A minimum direct gap of 0.480 eV, with a tolerance of 0.070 eV, is to be found among 10 crystals of space group R3m. Each candidate is calculated separately with PBE+D3(BJ) in VASP 6.6.1. From earlier calculations, volume per atom is available for every candidate and is given in the table below.

| candidate | volume per atom (Å³) |
|---|---|
| ScSbSe3 | 24.7 |
| InSb3Se3S3 | 24.6 |
| LiSbNF | 14.2 |
| In2PBr | 32.2 |
| LiPNF | 11.1 |
| LiAsNF | 12.1 |
| InBi3Se3S3 | 26.0 |
| CaMgPBr | 23.7 |
| Al2AsP | 21.5 |
| BiSbS3 | 24.5 |

Previous results on crystals of space group R3m were used as a guide. For these, a larger volume per atom has mostly been accompanied by a smaller minimum direct gap.

The search begins with ScSbSe3. Its minimum direct gap comes out as 0.797 eV.

Too high a value is obtained, so the search moves to a larger volume per atom. InBi3Se3S3, at 26.0 Å³, gives 0.459 eV.

This is therefore the crystal that was being looked for, with the target of 0.480 eV met within tolerance.